To find a crystal among 11 crystals of space group P4/mmm that contain oxygen with a minimum direct gap of 5.20 eV (within 0.10 eV), candidates were calculated one after another at the HSEsol level using the unnamed code. Structural relaxation preceded these calculations and was done with PBEsol.

The mean atomic mass of each candidate, which was already known, is listed in the following table.

```
candidate  mean atomic mass (u)
LaYAl2O6                     38
LaLu2YO6                     67
LuAlBi2O6                    72
Ba2NbAlO6                    49
Mg3ZnO4                      25
KLaSn2O6                     51
LaYSc2O6                     41
ScAlBi2O6                    59
Ba2TaInO6                    67
Ba2ScNbO6                    51
BaCaSn2O6                    51
```

Among crystals of space group P4/mmm that contain oxygen, a higher mean atomic mass has mostly gone with a smaller minimum direct gap in earlier results, and the choice of candidates is guided by this. Calculated first, BaCaSn2O6 has a minimum direct gap of 3.62 eV. Since the result falls short of the target, we moved to a lower mean atomic mass and calculated LaYAl2O6 (38 u), obtaining 4.96 eV. As the result is too low, Mg3ZnO4 was taken next because of its lower mean atomic mass, 25 u, and it gives 5.26 eV. The target of 5.20 eV is met by Mg3ZnO4, with 5.26 eV, after three runs.